The search covers 11 crystals of three elements for a maximum zone-centre phonon frequency without LO shift of 585.48 cm⁻¹ ± 20.00 cm⁻¹. Each candidate is calculated separately with MACE-MPA-0 in MACE.

The table lists the mean nearest-neighbour distance of every candidate, taken from earlier calculations.

| candidate | structure | mean nearest-neighbour distance (Å) |
|---|---|---|
| Fe2Co2Ni | R3m | 2.494 |
| Zn2TeSe | R3m | 2.540 |
| SiCO4 | Cc | 1.428 |
| SiGe3Sn2 | P3m1 | 2.529 |
| MnAl2Ag | P4/mmm | 2.637 |
| TiVC | R3m | 2.057 |
| In2AuSb3 | P-3m1 | 2.931 |
| Nb2SeS | P-6m2 | 2.552 |
| Hf3Ta3C4 | P3m1 | 2.202 |
| NiSnSb | half-Heusler | 2.768 |
| Pb2TeSe | P3m1 | 3.019 |

Earlier results for crystals of three elements show that those with a larger mean nearest-neighbour distance mostly have a lower maximum zone-centre phonon frequency without LO shift. This guides the choice of the next candidate.

Candidate one, Nb2SeS, yields 334.40 cm⁻¹.

The value is too low. Hf3Ta3C4, whose mean nearest-neighbour distance is smaller at 2.202 Å, gives 597.83 cm⁻¹.

This is close enough to 585.48 cm⁻¹. The crystal sought has been found after two runs.